The aim is to find, among 12 crystals of space group I-4m2, one whose maximum zone-centre phonon frequency without LO shift is 690.30 cm⁻¹ to within 20.00 cm⁻¹. Each candidate is calculated in turn with MACE-MPA-0, using MACE.

The table below lists the volume per atom for each candidate, taken from earlier calculations.

| candidate | volume per atom (Å³) |
|---|---|
| GeSb2Se4 | 26.5 |
| B3Sb2As | 16.9 |
| Mg3Te2Se | 31.7 |
| YScIn2N4 | 13.1 |
| MgScSe2I | 30.3 |
| ThGaSi | 21.3 |
| YAl2InN4 | 11.5 |
| HfCoPdSi2 | 14.5 |
| CaCoNiAs2 | 16.6 |
| CaCoNiP2 | 14.1 |
| CaCoNiSb2 | 20.2 |
| ZrSi2GeO8 | 10.5 |

For crystals of space group I-4m2, earlier calculations suggest that the volume per atom and the maximum zone-centre phonon frequency without LO shift tend to move in opposite directions: a larger volume per atom mostly means a lower maximum zone-centre phonon frequency without LO shift. That guides which candidate to try.

To start, we calculate CaCoNiAs2 and get 225.11 cm⁻¹. Too low a value calls for a smaller volume per atom. The candidate ZrSi2GeO8, with 10.5 Å³, is calculated next and gives 1041.98 cm⁻¹. Following a straight line through the two latest results, we aim for a volume per atom of about 13.1 Å³. That points to YScIn2N4 (13.1 Å³), which gives 492.59 cm⁻¹. A straight line through the last two results puts the target at a volume per atom of about 12.2 Å³. Of the candidates left, YAl2InN4 comes nearest (11.5 Å³), and it gives 612.12 cm⁻¹. No candidate left to try has a volume per atom between 10.5 Å³ and 11.5 Å³, which is where the results so far and the search rule place the wanted crystal. The search therefore ends without finding it. For reference, the closest value was 612.12 cm⁻¹, for YAl2InN4.